Adjusting the shear strain between [001] and [110] until Al (fcc) has the required product of resistivity and mean free path

Goal: find the shear strain between [001] and [110] at which Al (fcc) has a product of resistivity and mean free path of 5.13 ×10⁻¹⁶ Ω m² (±0.01 ×10⁻¹⁶ Ω m²). All runs used TM in VASP. Runs are only available at 0, +1.12, +2.25 and +3.38 %.

The first run, at +2.25 %, gives 5.23 ×10⁻¹⁶ Ω m².

Too high, but one run can't show which way to move. A second run at +3.38 %: 5.27 ×10⁻¹⁶ Ω m².

Drawing a straight line through the last two results gives about -0.6 %. At 0 %, the closest setting, the result is 5.13 ×10⁻¹⁶ Ω m².

That is close enough, so the search stops after three runs.